### Search over share of Sn replaced by Ge for a target density of Sn (I4_1/amd)

Goal: a density of 6.944 g/cm³ (tolerance 0.020 g/cm³) for Sn (I4_1/amd), by adjusting the share of Sn replaced by Ge. Method: MACE-MPA-0 in MACE 0.3.16. In this setup, runs are possible only at 0, 25, 50 and 75 %.

The first run, at 50 %, gave 6.703 g/cm³. With the value too low and only one run done, I chose 25 % as a probe. It gave 6.848 g/cm³. A straight line through the last two runs reaches the target at about 8 %. The nearest available setting is 0 %, which gave 6.932 g/cm³. The result lies within the tolerance of the target, so no further runs are needed.